We look for the biaxial strain in its plane that brings the minimum direct gap of Al2SeS (single layer) to 2.566 eV, within 0.005 eV, using PBEsol calculations in GPAW. The accessible settings are limited to -1.5, -0.75, 0, +0.75 and +1.5 %.

The first run, at 0 %, gives 2.618 eV. Since the value is too high and the direction is not yet known, the next run is at -0.75 %. It gives 2.641 eV.

By a straight line through the last two points, the target lies at about +1.70 %. +1.5 % is nearest and gives 2.567 eV. The result is close enough to 2.566 eV, and the search is complete after three runs.

In order, the runs were as follows.

```
strain (%)  minimum direct gap (eV)
0                             2.618
-0.75                         2.641
1.5                           2.567
```